At what biaxial strain in the (001) plane does the minimum direct gap of LiF (rock salt) reach 13.838 eV, to within 0.020 eV? This question is addressed here by calculations with G0W0@PBE in ABINIT. Prior to these calculations, all structures were relaxed with PBEsol. The set of settings at which calculations were possible is limited to -1.6, -0.8, 0, +0.8 and +1.6 %.

The starting point is +0.8 %, for which the calculation returns 13.538 eV. As the value is too low and the direction of change is not yet known, a further calculation is performed at -0.8 %. It gives 13.749 eV. Drawing a straight line through the two most recent results suggests about -1.47 %. The run is therefore made at -1.6 %, the nearest available setting, and yields 13.832 eV. Since this agrees with the target of 13.838 eV to within the tolerance, the search concludes after three runs.